## A search of crystals of space group Cm that contain arsenic for a specified shear modulus

Among 10 crystals of space group Cm that contain arsenic, one is sought whose shear modulus equals 67 GPa within 2 GPa. The candidates are calculated one after the other with PET-OMAD-S in UPET 0.3.1. Earlier calculations give the following values of volume per atom for the candidates.

\begin{tabular}{lr}
\hline
candidate & volume per atom (Å³) \\
\hline
Al6Sb2As3P & 24.31 \\
Sb4AsPS4 & 22.86 \\
Al2Ga3As3P2 & 21.75 \\
Ga3SbAsP & 23.48 \\
Ga3In3As2P4 & 23.62 \\
Al5Ga3As4P4 & 22.01 \\
Ta5Sb3As & 19.87 \\
In4SbAsP2 & 28.17 \\
TaNb3Sb2As2 & 18.96 \\
AlGa3InAs5 & 23.79 \\
\hline
\end{tabular}

Among crystals of space group Cm that contain arsenic, the shear modulus has in earlier results mostly fallen as the volume per atom rises, and the search is guided accordingly. For Sb4AsPS4, the first candidate, the calculation gives 22 GPa. As the value falls short of the target, the next candidate should have a smaller volume per atom. This is TaNb3Sb2As2, at 18.96 Å³, which gives 70 GPa. The last two results suggest, by a linear estimate, a volume per atom of about 19.20 Å³. Ta5Sb3As is closest among those left, at 19.87 Å³. It yields 67 GPa. This crystal therefore satisfies the condition, and the search ends after three runs.